### Matching a wanted mean nearest-neighbour distance within crystals that contain oxygen

Target: a mean nearest-neighbour distance of 1.9512 Å within 0.0200 Å, among 11 crystals that contain oxygen. Each candidate is calculated in turn with PBE in VASP. Each candidate's mean atomic mass is known beforehand and listed below.

| candidate | structure | mean atomic mass (u) |
|---|---|---|
| Cu2SiO4 | I4_1/amd | 31.3 |
| CaHfO2F2 | R3m | 48.1 |
| ZrNbGeO6 | P3m1 | 39.2 |
| Sc2AlBiO6 | R32 | 42.2 |
| Ba3CaNb2O9 | P6_3/mmc | 52.1 |
| SbO | Pm-3m | 68.9 |
| YScAl2O6 | P3m1 | 28.4 |
| AgPbOF | P4/nmm | 87.5 |
| Cu2GeSnO4 | P-3m1 | 47.8 |
| Ba3ZrRu2O9 | P-3m1 | 56.6 |
| TaNbB2O8 | I-4m2 | 35.3 |

For crystals that contain oxygen, earlier results link a higher mean atomic mass mostly to a larger mean nearest-neighbour distance. The search uses this to choose candidates. Starting with Cu2SiO4 gives 1.7369 Å. Too low. Next is Cu2GeSnO4, whose mean atomic mass is higher at 47.8 u, giving 1.9381 Å. With the result inside the tolerance of the target, this crystal is the one sought. The search took two runs.